A wanted lattice parameter c for TaNbC2 (P-6m2) by adjusting the pressure

At which pressure does the lattice parameter c of TaNbC2 (P-6m2) reach 5.263 Å, within 0.005 Å? Runs with r2SCAN in VASP answer this. Runs are restricted to 0, 5, 10 and 20 GPa, and the search is confined to these settings.

First, 0 GPa: the run gives 5.356 Å. It is known that pressure usually shortens the lattice parameters. Because the current value is too high, the next run used 5 GPa and obtained 5.329 Å. A straight line through the last two runs reaches the target at about 17.2 GPa. The nearest available setting, 20 GPa, gives 5.260 Å. Since the result is within the tolerance, the search ends.